The task: find the strain along [111] under uniaxial stress that gives MnFe (CsCl type) a density of 8.38 g/cm³, within 0.01 g/cm³. We use PBEsol in GPAW. The available runs use -3, -1.5, 0, +1.5 and +3 %, and nothing lies in between.

A first run at 0 % returns 8.53 g/cm³. So far the value is too high. We know that stretching a crystal usually lowers its density. This points to +1.5 % as the next setting, and it yields 8.46 g/cm³. The last two runs, joined by a straight line, point to about +3.2 %. At +3 %, the nearest available setting, we find 8.39 g/cm³. That is close enough to the target of 8.38 g/cm³, and the search ends here.